Among 12 crystals that contain tungsten, the aim is to find one with an elastic constant C11 of 586 GPa, within 10 GPa, calculating one candidate at a time with PET-OMat-S in UPET. Earlier calculations give the formation energy of each candidate, as listed below.

```
candidate           formation energy (eV/atom)
Pt2WMo (P4/mmm)                          -0.23
VW2N3 (P-6m2)                            -0.60
TiCo4W (F-43m)                           -0.13
CoW7 (Im-3m)                              0.12
TiAl2Co4W (P4/mmm)                       -0.33
W5Mo2N7 (P-6m2)                          -0.27
TaNbWC3 (I4mm)                           -0.30
Cr2WN3 (P-6m2)                           -0.45
FeNiPtW (P4mm)                           -0.07
KCuWN2 (P-4m2)                            0.13
WSiN2 (P3m1)                             -0.60
NiW3 (Cu3Au type)                         0.18
```

As earlier results for crystals that contain tungsten show, those with a higher formation energy tend to have a lower elastic constant C11, which serves as a guide in choosing candidates. The first candidate is FeNiPtW, with an elastic constant C11 of 400 GPa. To bring the value up, the next candidate is TiAl2Co4W, whose formation energy is lower at -0.33 eV/atom. The result is 321 GPa. The result for TiAl2Co4W moved away from the target, against the rule of thumb, so formation energy is not all that counts. The search continues. To bring the value up, the next candidate is VW2N3, whose formation energy is lower at -0.60 eV/atom. The result is 595 GPa. This crystal is therefore the one that was sought.